The task is to find which of 10 films with (11-20) faces has an electron affinity of 3.7 eV, to within 0.1 eV. Calculations with HSEsol in the unnamed plane-wave code give the electron affinity of one candidate at a time. We take the geometries from an earlier relaxation with r2SCAN. Earlier calculations supply the band gap for all candidates, and the table below lists them.

<table>
<tr><th>candidate</th><th>crystal structure</th><th>film</th><th>band gap (eV)</th></tr>
<tr><td>Y2GaInN4(11-20)</td><td>R-3m</td><td>6.7 Å</td><td>1.579</td></tr>
<tr><td>In4CdSb4S(11-20)</td><td>R3m</td><td>9.1 Å</td><td>1.425</td></tr>
<tr><td>HgZnTe2(11-20)</td><td>R3m</td><td>11.1 Å</td><td>1.565</td></tr>
<tr><td>Cs2O(11-20)</td><td>R-3m</td><td>6.2 Å</td><td>1.715</td></tr>
<tr><td>In5Sb2AsP2(11-20)</td><td>R3m</td><td>6.5 Å</td><td>0.921</td></tr>
<tr><td>Ga4SbAsP2(11-20)</td><td>R3m</td><td>10.2 Å</td><td>1.161</td></tr>
<tr><td>AlInBiAs(11-20)</td><td>R3m</td><td>20.1 Å</td><td>0.593</td></tr>
<tr><td>Ga2BSbAs2(11-20)</td><td>P3m1</td><td>3.9 Å</td><td>1.954</td></tr>
<tr><td>Si3Sn(11-20)</td><td>P3m1</td><td>8.0 Å, H-capped</td><td>2.081</td></tr>
<tr><td>NaCrS2(11-20)</td><td>R-3m</td><td>8.8 Å</td><td>1.196</td></tr>
</table>

Earlier results indicate that, within films with (11-20) faces, the electron affinity is mostly smaller where the band gap is larger. This trend guides the selection.

A calculation for AlInBiAs(11-20), the first candidate, yields 4.2 eV. The value lies above the target, and In5Sb2AsP2(11-20), with a larger band gap of 0.921 eV, comes next. The calculation yields 4.4 eV. The result for In5Sb2AsP2(11-20) moves away from the target, against the rule of thumb, so the band gap is not all that matters. The search goes on. Since the value is too high, the search moves to NaCrS2(11-20), whose band gap is larger at 1.196 eV. Its result is 3.9 eV. The linear estimate from the two latest results points to a band gap near 1.306 eV. The closest remaining candidate is In4CdSb4S(11-20), at 1.425 eV, which yields 3.7 eV. This meets the target of 3.7 eV, so this crystal is the one sought.